# Searching crystals of space group Cm for a target effective electron mass

We search 14 crystals of space group Cm for an effective electron mass of 0.136 mₑ within 0.020 mₑ, calculating each candidate separately with AM05 in SIESTA. The table below shows the band gap of each candidate, as found in earlier calculations.

```
candidate     band gap (eV)
Sc2AlInN4              1.22
AlGa2N3                2.59
Mg3Hg3Se5S             0.51
AlGa3SbAs3             0.35
In5AsP4                0.42
AlGa2As3               0.68
Mg3Zn3Te2Se4           1.72
Cd3TeSeS               0.59
MgCd2HgSe4             0.70
MgZrS3                 0.39
CdHgS2                 0.50
ScAl2InO6              3.23
Na4SiGeO6              3.31
ScAlGa3InN6            1.73
```

This trend holds for crystals of space group Cm in earlier results: as the band gap gets larger, the effective electron mass mostly gets larger. It guides which candidate comes next.

The first candidate is AlGa2N3, with an effective electron mass of 0.218 mₑ. The result exceeds the target. We pick Mg3Zn3Te2Se4, with a smaller band gap of 1.72 eV, and obtain 0.133 mₑ. This crystal meets the target, and the search ends.